For Al (hcp), the share of Al replaced by Zn was sought at which the mean nearest-neighbour distance equalled 2.74 Å to within 0.01 Å. The runs used PBEsol in VASP. Runs were possible only at the following settings: 0, 25, 50, 75 and 100 %.

The search began at 25 %, which gave 2.78 Å. The value was above the target. Since one run gave no direction, a second run followed at 75 %, giving 2.70 Å. The last two runs, joined by a straight line, pointed to about 50 %. At 50 %, the closest available setting, the result was 2.75 Å. With the result within the tolerance around the target of 2.74 Å, the search was complete after three runs.

The complete set of runs, in the order they were submitted, is given in the table that follows.

```
share replaced (%)  mean nearest-neighbour distance (Å)
25                                                 2.78
75                                                 2.70
50                                                 2.75
```